At which pressure does the volume per atom of InPd (CsCl type) come to 16.786 Å³? The answer is found by calculations with PBEsol in VASP. A deviation of up to 0.050 Å³ is accepted. Only the settings 0, 3, 6 and 9 GPa are available for runs.

Run one uses 0 GPa. It yields 17.136 Å³.

The current value is too high. It is known that pressure lowers the volume per atom. The search therefore moves to 3 GPa, which gives 16.787 Å³. The result is close enough to the target. The search finishes after two runs.